Calculations with PBEsol in VASP 6.6.1 were run to find the strain along [001] under uniaxial stress that brings the volume per atom of MgCu4Sn (F-43m) to 14.109 Å³, within 0.006 Å³. At present, runs can be set up at -2.25, -1.5, -0.75 and 0 % only.

With the first setting, -2.25 %, the value is 13.989 Å³.
It is known that stretching a crystal usually gives it more volume. As the current value is too low, the next setting is -0.75 %, and it gives 14.065 Å³.
The last two runs, joined by a straight line, point to about +0.12 %. Taking the nearest setting, 0 %, gives 14.106 Å³.
The target of 14.109 Å³ is met within the tolerance, and no further runs are needed.